# Reaching a set volume per atom in HfTi6C2N5 (R3m) by changing the biaxial strain in the (0001) plane

For HfTi6C2N5 (R3m), which biaxial strain in the (0001) plane brings the volume per atom to 9.94 Å³, within 0.02 Å³? We calculate it with MACE-MPA-0, using MACE 0.3.16. Any run has to use one of -3.6, -2.4, -1.2 and 0 %. Settings in between are not available.

Run one, at 0 %: 10.09 Å³.

We are too high at the moment. We know that stretching a crystal usually gives it more volume. That points to -2.4 %, which gives 9.79 Å³.

Fit a straight line to the last two results and the target lands at roughly -1.2 %. At -1.2 %, the nearest setting, we get 9.94 Å³.

The search ends at -1.2 % with 9.94 Å³, after three runs.

Here are all of those runs together, in the order we ran them.

```
strain (%),volume per atom (Å³)
0,10.09
-2.4,9.79
-1.2,9.94
```